Finding a crystal with the wanted maximum zone-centre phonon frequency without LO shift among crystals of three elements

The question: which of 12 crystals of three elements has a maximum zone-centre phonon frequency without LO shift of 360.52 cm⁻¹, within 20.00 cm⁻¹? We calculate the maximum zone-centre phonon frequency without LO shift with PBE+D3(BJ) in VASP 6.6.1, one candidate at a time.

Here is the bulk modulus for each candidate, taken from earlier calculations.

```
candidate,bulk modulus (GPa)
SbAsSe3 (R3m),43.3
Zn2IN (P3m1),47.0
GaInS2 (Pm),31.7
MgSiN2 (R3m),161.3
PtIrO4 (P-3m1),80.1
SnPbI4 (P2/m),14.2
Mg2Br3Cl (P2/m),19.6
GaIn3Te4 (P3m1),24.3
Sc2Zn2S5 (P-3m1),56.1
CaMg2I6 (C2/m),16.2
Al2SbAs (P-4m2),62.4
Sb4Te3Se3 (Pmn2_1),31.8
```

Earlier results for crystals of three elements show that those with a higher bulk modulus mostly have a higher maximum zone-centre phonon frequency without LO shift. We use this to guide the choice. Our first calculation, for Mg2Br3Cl, gives 321.55 cm⁻¹. Below the target, so we choose GaIn3Te4, whose bulk modulus of 24.3 GPa is higher, and obtain 236.71 cm⁻¹. Contrary to the tendency, the result for GaIn3Te4 moves away from the target. Other factors besides the bulk modulus matter, and we go on. Since the result is below the target, we pick SbAsSe3, with a higher bulk modulus of 43.3 GPa. Result: 226.10 cm⁻¹. This goes against the rule of thumb: SbAsSe3 takes us further from the target. The bulk modulus is only part of the story, so we keep looking. Since the result is below the target, we pick Al2SbAs, with a higher bulk modulus of 62.4 GPa. Result: 360.36 cm⁻¹. The result for Al2SbAs is 360.36 cm⁻¹, which meets the target of 360.52 cm⁻¹, and we stop after four runs.